The task is to find the share of Ti replaced by Sn at which TiO2 (rutile) has a mean nearest-neighbour distance of 1.9533 Å, to within 0.0040 Å. The calculations use rigid-ion Morse in LAMMPS 22 Jul 2025. Keep in mind that runs are possible only at 0, 25, 50, 75 and 100 %.

The first run, at 75 %, gives 2.0001 Å. Too high. With only one point we do not yet know which way to move, so we run at 50 % and get 1.9778 Å. A linear estimate from the last two runs puts the target near 23 %. We run at 25 %, the closest available setting, and get 1.9658 Å. The last step went the right way but not far enough, so we go further, to 0 %. This gives 1.9561 Å. With 1.9561 Å at 0 %, we are within range of 1.9533 Å, and the search ends after four runs.